Using VASP with G0W0@PBE, we calculate the minimum direct gap of 9 crystals that contain aluminium one at a time, until one reaches 2.700 eV within 0.200 eV. We take the crystal structures as relaxed earlier with PBE.

We already know the mean atomic mass of each crystal, and the table gives these values.

| candidate | structure | mean atomic mass (u) |
|---|---|---|
| ScAlCu2O4 | P2/m | 33 |
| YAl3N4 | Cmmm | 28 |
| LaAlO3 | Imma | 43 |
| InAlN2 | R-3m | 42 |
| AlGaSbAs | P3m1 | 73 |
| Al3GaSb2P2 | P-4m2 | 57 |
| Ba2TaAlO6 | P4/mmm | 58 |
| InAlSb2 | R3m | 96 |
| HfAl2PbO6 | Imm2 | 54 |

For crystals that contain aluminium, earlier results suggest a simple trend: the mean atomic mass and the minimum direct gap tend to move in opposite directions, so a higher mean atomic mass mostly means a smaller minimum direct gap. We let this trend guide the search. We start the search with ScAlCu2O4 and obtain 3.129 eV. That lies above the target, so we look for a higher mean atomic mass. The choice is InAlN2, whose mean atomic mass is 42 u, and the result is 2.982 eV. The last two results give a linear estimate. The target should lie at a mean atomic mass of about 59 u. Among those left, Ba2TaAlO6 is closest at 58 u. It yields 2.892 eV. Since this falls within the tolerance, this crystal is the answer, found after three runs.